## Finding a crystal with a chosen formation energy among crystals that contain lithium

One at a time, candidates from 11 crystals that contain lithium are calculated with PBE in VASP, until one shows a formation energy of -1.529 eV/atom within 0.090 eV/atom. Earlier calculations give the mean nearest-neighbour distance of each candidate, as listed below.

| candidate | structure | mean nearest-neighbour distance (Å) |
|---|---|---|
| LiBF4 | Cmcm | 1.509 |
| Li3CuO3 | P4_2/mnm | 1.885 |
| NaLiMg2V2O8 | Amm2 | 1.825 |
| SrLi4Te2Br2 | P4/mmm | 2.804 |
| Li2Zn4NiPt | R-3m | 2.546 |
| Li8IrO6 | P6_3cm | 1.940 |
| LiGaTe2 | I-42d | 2.690 |
| Li2PdP2O7 | Imma | 1.656 |
| LiZn | P4/mmm | 2.687 |
| LiPdRhBi | F-43m | 2.794 |
| Li2AgAuPd2O4 | Pmm2 | 2.072 |

For crystals that contain lithium, earlier results suggest that the formation energy is mostly higher where the mean nearest-neighbour distance is larger. The choice of candidates follows this trend. For the first candidate, LiBF4, the result is -2.947 eV/atom. Too low, so Li2AgAuPd2O4 is tried next, with a larger mean nearest-neighbour distance of 2.072 Å. Its result is -0.682 eV/atom. A linear estimate places the target at a mean nearest-neighbour distance of about 1.861 Å. The nearest candidate still available is Li3CuO3, with 1.885 Å, and its result is -1.507 eV/atom. This crystal is the one that was looked for, so the search ends after three runs.